Suppose we need a crystal with an effective hole mass of 0.378 mₑ, within 0.060 mₑ, and we have 14 crystals of three elements to choose from. The effective hole mass is calculated with r2SCAN+D3(BJ) in VASP 6.6.1, one candidate at a time. The table below lists the minimum direct gap of all candidates, taken from calculations done earlier.

\begin{tabular}{lrr}
\hline
candidate & structure & minimum direct gap (eV) \\
\hline
WSeS & P3m1 & 1.220 \\
Al2TeSe & R3m & 1.821 \\
InSbSe3 & R3m & 0.767 \\
ScSbSe3 & R3m & 1.116 \\
SnPbAs2 & R3m & 0.675 \\
W3SeS5 & Cm & 1.914 \\
Mo4Se5S3 & Cm & 1.580 \\
SnSeS & C2/m & 1.422 \\
Pt2Sn3S10 & C2/m & 1.795 \\
Sb2TeSe2 & R-3m & 0.580 \\
NbCl3O & P4\_2/mnm & 2.848 \\
Si2H2O3 & R-3 & 7.010 \\
HfSn2S6 & C2/m & 1.481 \\
AlB3N4 & P-6m2 & 3.072 \\
\hline
\end{tabular}

Earlier results for crystals of three elements show that those with a larger minimum direct gap mostly have a larger effective hole mass as well, and we can use this to guide our choice. For Mo4Se5S3, the first candidate, the result is 0.851 mₑ. The result is too high. Following our rule, we turn to ScSbSe3, which has a smaller minimum direct gap of 1.116 eV, and obtain 0.695 mₑ. Since the result is too high, the next candidate should have a smaller minimum direct gap. InSbSe3, at 0.767 eV, gives 0.514 mₑ. To bring the value down toward the target, we pick a crystal with a smaller minimum direct gap, namely Sb2TeSe2 with 0.580 eV. It yields 0.245 mₑ. Since the result is too low, the next candidate should have a larger minimum direct gap. SnPbAs2, at 0.675 eV, gives 0.391 mₑ. This crystal therefore meets the target of 0.378 mₑ within the tolerance, and the search stops after five runs.